This search goes through 11 sheets that contain tellurium looking for a minimum direct gap of 1.311 eV, within 0.030 eV. We run r2SCAN+D3(BJ) in VASP 6.6.1 on one candidate at a time. Earlier calculations already give the mean nearest-neighbour distance of each candidate, listed below.

| candidate | form | mean nearest-neighbour distance (Å) |
|---|---|---|
| Bi3SbTe4S2 | 2 layers | 2.9284 |
| BiSb5Te7Se2 | single layer | 2.9560 |
| Sb2TeSe2 | parallel, Se over Te | 2.8712 |
| Sb4Te5Se | 3 layers | 2.9945 |
| MoTeSe | 4 layers | 2.5984 |
| Bi2Sb2Te5Se | 3 layers | 3.0204 |
| GaSb3Te2Se4 | single layer | 2.7305 |
| Sn4TeSe4S3 | single layer | 2.6563 |
| BiSb3Te2Se4 | single layer | 2.8131 |
| BiSb3Te4Se2 | single layer | 2.9680 |
| Bi2Te2Se | parallel, Te over Se | 3.0162 |

Among sheets that contain tellurium, a larger mean nearest-neighbour distance has mostly gone with a smaller minimum direct gap in earlier results, so that is our guide here.

We began with Bi2Sb2Te5Se, whose minimum direct gap comes out at 0.502 eV. The value is too low, so we went for MoTeSe, which has a smaller mean nearest-neighbour distance of 2.5984 Å. It gives 1.319 eV. With that, we have found the crystal we wanted, and no further candidates need checking.